We want to find the strain along [001] under uniaxial stress at which Mg2ZnCdTe4 (Cm) has a volume per atom of 32.767 Å³, to within 0.009 Å³, using HSE06 calculations in VASP 6.6.1. Calculations are available only at the following settings: -1.5, -1, -0.5 and 0 %.

The search opens with a run at 0 %, which gives 32.886 Å³. With the result too high, we can rely on a simple physical fact: stretching a crystal usually gives it more volume. The setting that this suggests next is −1 %, and it gives 32.772 Å³. Since this agrees with 32.767 Å³ within the tolerance, the search is complete after two runs.